# A crystal with a given longitudinal speed of sound among crystals that contain tin

Among 16 crystals that contain tin, we look for one with a longitudinal speed of sound of 7.25 km/s, to within 0.20 km/s. Candidates are calculated one after another with PBE in VASP 6.6.1. The mean atomic mass of each candidate is already known and is listed below.

```
candidate,mean atomic mass (u)
Mg4SnN4 (P-43m),30
MgZnSnO4 (Imma),39
GeSnO4 (I-4m2),43
V4Co4Si3Sn (P-43m),54
HfSiGeSnO8 (P2),44
MgAuSn (half-Heusler),113
KAgSnF6 (F-43m),42
LiSn2SbO6 (R3),46
Sn4PbSe5 (I4/mmm),108
SiGe2Sn (P-4m2),73
HfSi2SnO8 (I-4m2),40
Si2Ge3SnN8 (Pm),36
Mg3Si2SnN6 (P31m),28
ZnPtSn2 (P-3m1),124
Rb2SnBr6 (Fm-3m),85
Si7Sn (I-42m),39
```

Earlier results for crystals that contain tin show that those with a higher mean atomic mass mostly have a lower longitudinal speed of sound. This guides the choice of the next candidate.

The calculation for Sn4PbSe5, the first candidate, gives 3.68 km/s. The result is too low. With a lower mean atomic mass of 46 u, LiSn2SbO6 is next and gives 4.85 km/s. This is too low, so the next candidate has a lower mean atomic mass: Mg3Si2SnN6, at 28 u. It gives 7.93 km/s. From a straight line through the two latest results, the target lies at a mean atomic mass of roughly 32 u. We take Mg4SnN4, with 30 u, and obtain 7.54 km/s. Above the target: the next choice is Si2Ge3SnN8, with a higher mean atomic mass of 36 u, giving 7.50 km/s. The result is too high. With a higher mean atomic mass of 40 u, HfSi2SnO8 is next and gives 7.32 km/s. This crystal is the one sought, and the search ends.